For Ga8Se5S3 (P3m1), the biaxial strain in the (0001) plane is sought at which the density equals 4.618 g/cm³ to within 0.010 g/cm³. Each run uses PET-MAD-S 1.6+D3(BJ) in UPET. Calculations are available only at -1, 0, +1 and +2 %.

We start at 0 %, which gives 4.691 g/cm³.

The value so far is too high. Since stretching a crystal usually lowers its density, the next setting is +1 %, which gives 4.619 g/cm³. With this result inside the tolerance, the search is complete after two runs.